To find the biaxial strain in its plane at which PbI2 (single layer) had an electron affinity of 4.010 eV, within 0.010 eV, a series of TPSS calculations was run in VASP 6.6.1. Only the settings -1, 0, +1 and +2 % were available for the runs.

Starting at 0 %, the first result was 3.865 eV.

The value lay below the target, but one run did not indicate the direction of change. A second run at +2 % gave 4.009 eV.

The result lay within the tolerance of the target, so the search for 4.010 eV was complete after two runs.